**Determination of the pressure at which Cu2HgSiS4 (I-42m) attains a specified band gap**

The task is to find the pressure at which Cu2HgSiS4 (I-42m) has a band gap of 1.903 eV, to within 0.010 eV. The answer is sought through HSE06 calculations in VASP. The settings open to calculation are restricted to 0, 2, 4, 6 and 8 GPa.

The search begins at 0 GPa, which gives 1.669 eV. The search began at the end of the range. That first value was too low. So the remaining settings all lie on one side. Next comes 4 GPa, which gives 1.815 eV. Linear estimation from the last two runs suggests 6.4 GPa. Taking the nearest available setting, 6 GPa, one obtains 1.853 eV. The straight line through the two most recent results meets the target at about 8.6 GPa. The nearest possible setting is 8 GPa, and it gives 1.897 eV. That result lies within the tolerance, and the search is complete.